**Finding the strain along [010] under uniaxial stress at which GeSnO4 (Cmmm) reaches a chosen mean nearest-neighbour distance**

The aim here is to find the strain along [010] under uniaxial stress at which the mean nearest-neighbour distance of GeSnO4 (Cmmm) reaches 1.899 Å, within 0.002 Å. This is done with calculations using LDA in CP2K 2026.2. Only a fixed set of settings is available for the runs, namely -3, -1.5, 0, +1.5 and +3 %.

The first run, at 0 %, gives 1.905 Å. Because stretching a crystal usually moves its atoms apart, and the value at this point is too high, it makes sense to move to -1.5 %. This run gave 1.902 Å.

From the last two runs, a straight line would reach the target near -3.0 %. Since the nearest available setting is -3 %, the next run uses it and gives 1.893 Å. In the end, no setting meets the tolerance. The target of 1.899 Å is bracketed by the neighbouring settings -3 % and -1.5 %, of which -1.5 % is closer, giving 1.902 Å. If the result changes linearly between them, the target would be reached at about -2.0 %.